# Which of the crystals of space group P6_3mc has the wanted bulk modulus

Task: among 12 crystals of space group P6_3mc, find one with a bulk modulus of 110.68 GPa, within 7.00 GPa. Each candidate is calculated in turn with PET-MAD-S 1.6 in UPET 0.3.1. Earlier calculations give the volume per atom of each candidate. The table lists them.

| candidate | volume per atom (Å³) |
|---|---|
| K6ZnTe4 | 38.8 |
| SrCaMg4 | 30.4 |
| TiGeC2 | 12.6 |
| Ti2MoSiC2 | 12.0 |
| SiC | 10.4 |
| SiSnC2 | 13.2 |
| BeAuSb | 20.5 |
| LiCSN | 20.5 |
| Hg2SeS | 27.9 |
| HgZnTe2 | 31.9 |
| MgAuAs | 19.4 |
| ZrSiC2 | 13.5 |

Among crystals of space group P6_3mc, earlier results link volume per atom and bulk modulus. A larger volume per atom mostly means a lower bulk modulus. We pick candidates on that basis.

K6ZnTe4 is calculated first. Its bulk modulus is 16.25 GPa.

Too low. Next is SrCaMg4, whose volume per atom is smaller (30.4 Å³). The result is 25.81 GPa.

That is too low. So a crystal with a smaller volume per atom is next: MgAuAs, with 19.4 Å³. It gives 76.67 GPa.

Draw a straight line through the last two results. It meets the target at a volume per atom of about 12.0 Å³. So we try Ti2MoSiC2, whose volume per atom is 12.0 Å³. It gives 186.82 GPa.

Above the target. The next candidate, ZrSiC2, has a larger volume per atom of 13.5 Å³. It gives 158.32 GPa.

Result: no crystal found. The runs so far and the search rule place the volume per atom between 13.5 Å³ and 19.4 Å³. No untried candidate lies in that range. The closest value came from MgAuAs, with 76.67 GPa.